## Screening crystals of two elements by density

Which of 12 crystals of two elements has a density of 16.1 g/cm³, within 0.5 g/cm³? I calculate the density with r2SCAN in GPAW, one candidate at a time. I already have the mean atomic mass for every candidate, as listed here.

| candidate | mean atomic mass (u) |
|---|---|
| Re3P (I-42m) | 147 |
| TaN (wurtzite) | 97 |
| Si3Sn (P3m1) | 51 |
| Ta3Si5 (P4/mmm) | 85 |
| FeO (rock salt) | 36 |
| AsTe (P6_3/mmc) | 101 |
| SrO2 (I4/mmm) | 40 |
| VN (NiAs type) | 32 |
| Ni3Mo (Pmmn) | 68 |
| W6C5 (C2/m) | 106 |
| Si3Ge (P-4m2) | 39 |
| Li3In2 (R-3m) | 50 |

For crystals of two elements, a higher mean atomic mass has mostly gone with a higher density in earlier results, and this guided my choice.

My first calculation is for TaN and gives 12.5 g/cm³. Since the value is below the target, I choose W6C5, whose mean atomic mass is higher at 106 u. Its result is 16.1 g/cm³. So this crystal is the one I was looking for, found after two runs.